**GaP (wurtzite): matching a target mean nearest-neighbour distance by adjusting the thickness of a film with (10-10) faces**

Using UPET 0.3.1 with PET-OMat-S, we search for the thickness of a film with (10-10) faces at which GaP (wurtzite) has a mean nearest-neighbour distance of 2.3584 Å, to within 0.0020 Å. Runs can be done at 6.6, 10, 13.3 and 16.6 Å, but not at any setting in between or beyond.

The first run, at 10 Å, gives 2.3414 Å. That is too low, and one run does not show which way to go, so a second run is made at 6.6 Å. It gives 2.3228 Å. The last step went the wrong way, so the next run is at 13.3 Å, on the other side. It gives 2.3517 Å. The change helped, just not enough, so we push on to 16.6 Å. The result there is 2.3580 Å. That meets the target of 2.3584 Å. The search is complete after four runs.